The aim is to find, by calculation with DD-RSH-CAM in VASP, the biaxial strain in the (110) plane for which the minimum direct gap of BeO (zinc blende) equals 11.1 eV within 0.1 eV. The structures used here are those obtained from a preceding relaxation with r2SCAN. Calculations are available at -1, 0, +1 and +2 % and at no other settings.

Starting at +1 % gives a value of 11.4 eV. With only one value, and that one above the target, the direction of the next step is not yet known. A run at +2 % is therefore added, giving 11.1 eV. Here the result agrees with the target of 11.1 eV to within the tolerance, and the search closes after two runs.